The task is to determine the biaxial strain in the (100) plane that brings the density of NbCoRu (Imma) to 10.049 g/cm³, allowing a deviation of 0.020 g/cm³. Each run is a PET-OMat-S calculation in UPET. Consider only -2, -1, 0, +1 and +2 %, since runs at any other setting are not possible here.

We begin at 0 % and obtain 9.855 g/cm³.
The value so far is too low. Since stretching a crystal usually lowers its density, the next setting is -1 %. It gives 9.954 g/cm³.
The line through the two most recent results meets the target at roughly -2.0 %. Rounded to an available setting, this is -2 %, giving 10.053 g/cm³.
The result is within the tolerance of the target value, so no further run is needed. The search took three runs.